At which biaxial strain in the (010) plane does the minimum direct gap of BN (Fmm2) come to 4.26 eV, within 0.02 eV? This is determined below with LDA in FLEUR. Prior to these calculations, the structures were relaxed with rev-vdW-DF2. The settings considered here are restricted to 0, +1.5, +3 and +4.5 %.

The search is begun at 0 %, where 4.35 eV is found. The first calculation used the setting at one end of the range and gave a value above the target. The search was accordingly restricted to the remaining side, where +3 % yielded 4.14 eV.

A straight line through the last two runs reaches the target at about +1.3 %. The nearest available setting, +1.5 %, gives 4.25 eV. This lies within the tolerance, and the search was concluded after three runs.